Finding the biaxial strain in the (001) plane that gives HfMo3N4 (P2/m) a chosen mean nearest-neighbour distance

At which biaxial strain in the (001) plane does the mean nearest-neighbour distance of HfMo3N4 (P2/m) reach 2.199 Å, within 0.001 Å? Calculations with MACE-MPA-0 in MACE 0.3.16 answer this. Only a discrete set of settings can be examined here, namely -3, -2, -1 and 0 %.

At -3 %, the starting point, the result is 2.179 Å. It helps here to recall that stretching a crystal usually moves its atoms apart. The value obtained so far is too low, so the next run uses -1 %, on the side this indicates, and yields 2.192 Å. A straight line through the last two runs reaches the target at about +0.1 %. The nearest setting available is 0 %, which gives 2.199 Å. The result meets the target of 2.199 Å within the tolerance, which ends the search after three runs.